You wanted to know at which share of Ta replaced by V Ta2O5 (C2/c) has a lattice parameter a of 12.2150 Å, to within 0.0500 Å. I ran PBEsol in the unnamed code at several settings to find out. The setup allows runs at 0, 25, 50, 75 and 100 %, but not at any other setting.

Starting at 25 %, the calculation gave 12.6006 Å. The value was above the target, so I added a run at 50 % to see the direction. That gave 12.3550 Å. Drawing a straight line through the last two results puts the target near 64 %, so I went to the closest setting, 75 %, and got 12.1951 Å. This lands close enough to the target of 12.2150 Å, and the search ended after three runs.